Using Stillinger-Weber in LAMMPS 22 Jul 2025, we look for the share of Te replaced by Se that brings the transverse speed of sound of Cd4HgTe5 (Imm2) to 1.851 km/s, allowing a tolerance of 0.010 km/s. Calculations are available only at the following settings: 40, 60, 80 and 100 %.

A first calculation at 100 % gives a value of 2.132 km/s.

With the extreme setting already giving too high a value, the search can only proceed in one direction. The next run therefore uses 80 %, and the value it gives is 2.018 km/s.

Fitting a straight line to the last two results gives an estimate of about 51 %. The nearest available choice is 60 %, where the calculation returns 1.932 km/s.

From a linear estimate based on the last two runs, the target should lie near 41 %. A run at the nearest available setting, 40 %, gives 1.855 km/s.

The value falls within the tolerance, and the search stops here, having used four runs.